The aim is to find the share of Ti replaced by Hf that gives Ti3NbO8 (C2/m) a mean nearest-neighbour distance of 1.9874 Å, to within 0.0040 Å. We run calculations with MACE-MPA-0 in MACE 0.3.16 to find it. Only the following settings are possible for the runs: 0, 33.3, 66.7 and 100 %.

At 100 %, the first run gives 2.0773 Å. The search started at one end of the range, and the result was too high. That leaves only the settings on one side. I chose 66.7 % for the next run. The result was 2.0266 Å. Fitting a straight line to the last two runs, we expect the target at about 41 %. We run at 33.3 %, as close as we can get. The result is 2.0159 Å. The direction was right, but the step was too small. A run at 0 %, further along, gives 1.9889 Å. So the target of 1.9874 Å is met within the tolerance. It took four runs.